For 8 films with (100) faces that contain selenium, the question is which one has a surface energy of 0.9 J/m² within 0.1 J/m². Runs use LDA with GPAW, one crystal at a time.

For each candidate, the mean nearest-neighbour distance is known from earlier calculations:

```
candidate         crystal structure    film  mean nearest-neighbour distance (Å)
Sc2GeTe2Se2(100)               Imm2   5.6 Å                               2.5847
Zn3SeS2(100)                   Imm2   7.6 Å                               2.2606
GaTlSe2(100)                 I4/mcm  15.6 Å                               2.6065
CuBiSeO(100)                 P4/nmm   3.9 Å                               2.1960
GaCu2BSe4(100)                  I-4   5.3 Å                               2.1241
PdSe2(100)                     Pa-3   6.2 Å                               2.4516
Bi2Se3(100)                    Pnma  17.5 Å                               2.7646
Li2Bi2Se3S(100)                Imm2  11.2 Å                               2.6302
```

In earlier results for films with (100) faces that contain selenium, those whose mean nearest-neighbour distance is larger mostly have a lower surface energy. The selection follows this rule, restricted to films with (100) faces that contain selenium.

The first candidate is CuBiSeO(100), with a surface energy of 0.6 J/m².

The next candidate, GaCu2BSe4(100), has a smaller mean nearest-neighbour distance of 2.1241 Å and gives 0.9 J/m².

This crystal is the one that was looked for. No further candidates are checked.